This section searches 12 crystals that contain gallium for one whose reflectance at 589 nm is 67 %, within 1 %. Each candidate is calculated separately with PBEsol in GPAW.

Values of band gap from earlier calculations are available for all candidates and are given below.

```
candidate      structure  band gap (eV)
Li2GaRh            F-43m           0.00
Al3GaTe2Se2S2         P1           1.75
GaInAg2S4          I-42m           0.29
Ga2InAgS4           I4/m           0.00
AlGa3Te2Se2S2         P1           1.68
Mg4GaInAg2S8        Amm2           1.81
AlGa2Ag3S6          P31c           0.96
GaAs            wurtzite           0.39
GaInSbAs            Pmm2           0.00
AlGaTeS2            Imm2           1.89
Ga2Mo3            P4/mbm           0.00
GaCuSe2            I-42d           0.15
```

For crystals that contain gallium, a larger band gap has in earlier results usually been accompanied by a lower reflectance at 589 nm. The next candidate was selected accordingly.

1. The first candidate is GaInAg2S4, with a calculated reflectance at 589 nm of 24 %.
2. To raise the result, a candidate with a smaller band gap is selected: Li2GaRh (0.00 eV), giving 67 %.

Its value lies within the tolerance, and it is thus the crystal sought.